The effective electron mass is to be calculated, candidate by candidate, for 11 crystals of space group Cm until one matches 0.07 mₑ within 0.01 mₑ. All runs use PBE in ABINIT. Earlier calculations give the band gap of each candidate:

<table>
<tr><th>candidate</th><th>band gap (eV)</th></tr>
<tr><td>Al3Ga2Sb2As2P</td><td>0.31</td></tr>
<tr><td>AlGa7As5P3</td><td>0.74</td></tr>
<tr><td>Ga2B3P2N3</td><td>1.08</td></tr>
<tr><td>AlGa2InSe6</td><td>0.45</td></tr>
<tr><td>AlGaInN3</td><td>1.27</td></tr>
<tr><td>Mg3ZnSe4</td><td>2.00</td></tr>
<tr><td>ZnCd3Se4</td><td>0.60</td></tr>
<tr><td>YAl4GaN6</td><td>2.77</td></tr>
<tr><td>Ga8As7P</td><td>0.30</td></tr>
<tr><td>Al3GaB2P6</td><td>0.71</td></tr>
<tr><td>NaLi2C3N3O3</td><td>4.68</td></tr>
</table>

Guided by earlier results for crystals of space group Cm, in which the effective electron mass is mostly larger where the band gap is larger, the search proceeds accordingly. The search begins with Ga2B3P2N3. Its calculated effective electron mass is 0.41 mₑ. To lower the result, the search moves to a smaller band gap with Ga8As7P (0.30 eV), which gives 0.02 mₑ. From a straight line through the latest two points, the target corresponds to a band gap of about 0.40 eV. We calculate AlGa2InSe6 (0.45 eV), the closest match, and obtain 0.16 mₑ. The value is too high. Next comes Al3Ga2Sb2As2P, with a smaller band gap of 0.31 eV, giving 0.07 mₑ. This crystal meets the target of 0.07 mₑ within the tolerance, so the search stops here.